The question for CsCdI2Br (Pmmm) is at which strain along [010] under uniaxial stress its volume per atom reaches 38.68 Å³, within 0.03 Å³. We answer it with PET-MAD-S 1.6 calculations in UPET 0.3.1. Only the settings -1.2, 0, +1.2 and +2.4 % are available for runs.

The search begins at 0 %, with a result of 38.87 Å³. Our current value was too high. Physics helps here: stretching a crystal usually gives it more volume. That fixes the side of the next setting, −1.2 %, and the run there gave 38.68 Å³. The value is within the tolerance, and we stopped the search at this point, after two runs in total.